### Finding a crystal with a given maximum zone-centre phonon frequency without LO shift among crystals with the rock-salt structure

Which of 12 crystals with the rock-salt structure has a maximum zone-centre phonon frequency without LO shift of 176.28 cm⁻¹, within 10.00 cm⁻¹? We calculated the maximum zone-centre phonon frequency without LO shift one candidate at a time with PBEsol in GPAW 26.7.0. The table below lists the bulk modulus of each candidate, as known from earlier calculations.

| candidate | bulk modulus (GPa) |
|---|---|
| AgBr | 52 |
| SiC | 257 |
| InP | 86 |
| LaO | 141 |
| LuTe | 74 |
| CdSe | 73 |
| LaTe | 62 |
| LaSe | 78 |
| LaS | 90 |
| SnP | 84 |
| CdTe | 57 |
| ScSb | 73 |

Earlier results for crystals with the rock-salt structure show that those with a higher bulk modulus mostly have a higher maximum zone-centre phonon frequency without LO shift, which guides the choice among these candidates. The first candidate is LaO, whose maximum zone-centre phonon frequency without LO shift comes out as 346.62 cm⁻¹. Since the result is too high, we chose AgBr, whose bulk modulus is lower at 52 GPa, and obtained 87.70 cm⁻¹. A linear estimate from the last two results points to a bulk modulus of about 82 GPa. Among those left, SnP (84 GPa) is closest, with a result of 138.57 cm⁻¹. A straight line through the last two results puts the target at a bulk modulus of about 108 GPa. Of the remaining candidates, LaS (90 GPa) comes nearest, and it gives 268.49 cm⁻¹. Too high, so a lower bulk modulus was needed next. InP, with a bulk modulus of 86 GPa, yields 173.19 cm⁻¹. With this the target of 176.28 cm⁻¹ is met within the tolerance, and this crystal is the answer.